Runs in VASP with r2SCAN are used to find the strain along [11-20] under uniaxial stress at which the effective hole mass of MoSeS (R3m) comes to 0.71 mₑ, to within 0.01 mₑ. Before these calculations, each structure was relaxed using PBE+D3(BJ). The choice is restricted to -2, -1, 0, +1 and +2 %.

A first run is made at 0 %. It gives 0.73 mₑ. The value is above the target. With only one run the direction is unclear, so -1 % is tried next, giving 0.75 mₑ. On a linear estimate the target lies at about +1.0 %. The nearest setting that can be used is +1 %. It gives 0.71 mₑ. This is close enough, and the search ends.